The task is to locate the number of layers at which As (R-3m) reaches a mean nearest-neighbour distance of 2.4918 Å, with a tolerance of 0.0010 Å. Calculations were done with r2SCAN+D3(BJ) in the unnamed code. Only the following settings can be checked: 1, 2, 3 and 4 layers.

At 2 layers, the starting point, the result is 2.4758 Å.

Since the value is too low and the direction is not yet known, a second run was made at 3 layers. It gives 2.4920 Å.

This lies within tolerance of the target of 2.4918 Å, and the search ends after two runs.